## The biaxial strain in the (11-20) plane at which S (P3_121) reaches a chosen mean nearest-neighbour distance

The target is a mean nearest-neighbour distance of 2.096 Å for S (P3_121), with a tolerance of 0.001 Å, and the setting to be varied is the biaxial strain in the (11-20) plane. The calculations are done with PBE+D3(BJ) in the unnamed plane-wave code. For this question, the available settings are 0, +0.8, +1.6 and +2.4 %. Runs at any setting in between cannot be made.

The search begins at 0 %, where the result is 2.085 Å. Stretching a crystal usually moves its atoms apart, as is known from physics. With the current value too low, this fixes the side on which the next setting lies, and +0.8 % was therefore run. Its result was 2.088 Å.

By a linear estimate from the two most recent runs, the target lies at about +2.93 %. The calculation at the nearest available setting, +2.4 %, gives 2.096 Å. This result lies close enough to the target, so no further runs are needed.

The table below lists all of the runs described above, in the order in which they were carried out.

<table>
<tr><th>strain (%)</th><th>mean nearest-neighbour distance (Å)</th></tr>
<tr><td>0</td><td>2.085</td></tr>
<tr><td>0.8</td><td>2.088</td></tr>
<tr><td>2.4</td><td>2.096</td></tr>
</table>